The aim of this series of runs is to find the thickness of a film with (10-10) faces at which the minimum direct gap of GaAs (wurtzite) reaches 1.637 eV, within 0.060 eV. Each run is an HSE06@PBE calculation in GPAW. The calculations start from crystal structures that had previously been relaxed with r2SCAN. The settings available for runs are 3.4, 6.9, 10.3 and 13.7 Å, and each run uses exactly one of them.

Starting at 6.9 Å, the value obtained is 1.846 eV. Being too high, this first value calls for a second run to find the direction. At 13.7 Å the result is 1.498 eV. Since the target falls between the values obtained at 6.9 Å and 13.7 Å, a run is made at 10.3 Å, which lies between those settings. It gives 1.644 eV. This is within the tolerance of the target, so the search ended here after three runs.